At which thickness of a film with (110) faces does the minimum direct gap of Mg3BN3 (P4/mmm) come to 1.296 eV, within 0.030 eV? This was determined from PBEsol calculations in VASP 6.6.1. Within this study, runs can be made at 4.4, 6.5, 8.7 and 10.9 Å and at no other setting.

We started at 8.7 Å, which gives 0.867 eV. Being too low, the result alone does not indicate the way to go, so we tried 10.9 Å next and obtained 0.724 eV. The last step went the wrong way, so the next run was made on the other side, at 6.5 Å. It gives 1.045 eV. Because the previous step did not go far enough, the next run was at 4.4 Å. It gives 1.305 eV. Since this result is within the tolerance, no further runs were needed. In total, the search took four runs.